The surface energy of films with (11-20) faces: a search for a target value

Our question: which of 12 films with (11-20) faces has a surface energy of 2.9 J/m², within 0.1 J/m²? We calculate the surface energy for one candidate at a time, with PBEsol in GPAW.

Before we start, here is the mean nearest-neighbour distance of each candidate, taken from earlier calculations.

<table>
<tr><th>candidate</th><th>crystal structure</th><th>film</th><th>mean nearest-neighbour distance (Å)</th></tr>
<tr><td>Co2AsI(11-20)</td><td>P-6m2</td><td>5.4 Å</td><td>2.3257</td></tr>
<tr><td>CaLiGaAs2(11-20)</td><td>P3m1</td><td>8.3 Å</td><td>2.5377</td></tr>
<tr><td>MgCdSe2(11-20)</td><td>R-3m</td><td>3.9 Å</td><td>2.5320</td></tr>
<tr><td>BeGeAsP(11-20)</td><td>R3m</td><td>5.6 Å</td><td>2.2197</td></tr>
<tr><td>TaNbN(11-20)</td><td>P3m1</td><td>7.7 Å</td><td>2.0835</td></tr>
<tr><td>TaMoC2(11-20)</td><td>P-6m2</td><td>4.4 Å</td><td>2.0777</td></tr>
<tr><td>HgCdTe2(11-20)</td><td>P3m1</td><td>6.9 Å</td><td>2.7597</td></tr>
<tr><td>MgZnHgS3(11-20)</td><td>P3m1</td><td>7.9 Å</td><td>2.3572</td></tr>
<tr><td>KNaI2(11-20)</td><td>R-3m</td><td>4.7 Å</td><td>3.1064</td></tr>
<tr><td>B2SbAs(11-20)</td><td>R3m</td><td>7.1 Å</td><td>2.0828</td></tr>
<tr><td>Sn3Te2Se(11-20)</td><td>P-3m1</td><td>4.4 Å</td><td>2.8303</td></tr>
<tr><td>HfNiSi4(11-20)</td><td>R-3m</td><td>7.3 Å</td><td>2.3430</td></tr>
</table>

For films with (11-20) faces, past results show a trend. When the mean nearest-neighbour distance is larger, the surface energy is mostly lower. We let this guide the search.

We start with BeGeAsP(11-20). The result is 0.9 J/m².

Since the value is too low, a crystal with a smaller mean nearest-neighbour distance is chosen next. This is TaMoC2(11-20), with 2.0777 Å, and it gives 3.4 J/m².

Draw a straight line through the last two results. It puts the target at a mean nearest-neighbour distance of about 2.1061 Å. Of the candidates left, TaNbN(11-20) comes nearest, at 2.0835 Å. It gives 3.0 J/m².

This crystal meets the target, 2.9 J/m², and we stop after three runs.